**Finding the biaxial strain in the (010) plane that gives NiSb2 (Pnnm) a target maximum zone-centre phonon frequency without LO shift**

At which biaxial strain in the (010) plane does the maximum zone-centre phonon frequency without LO shift of NiSb2 (Pnnm) reach 246 cm⁻¹, within 1 cm⁻¹? Calculations with r2SCAN in the unnamed plane-wave code answer this. Calculations are available only at the following settings: -1.6, -0.8, 0, +0.8 and +1.6 %.

Starting at +0.8 %, the run gives 237 cm⁻¹. The value is below the target, but the direction is not yet known, so we try −0.8 %. This gives 243 cm⁻¹. The last two runs, joined by a straight line, point to about −1.60 %. The run at −1.6 %, the nearest setting, gives 246 cm⁻¹. With this value inside the tolerance, no further runs are needed.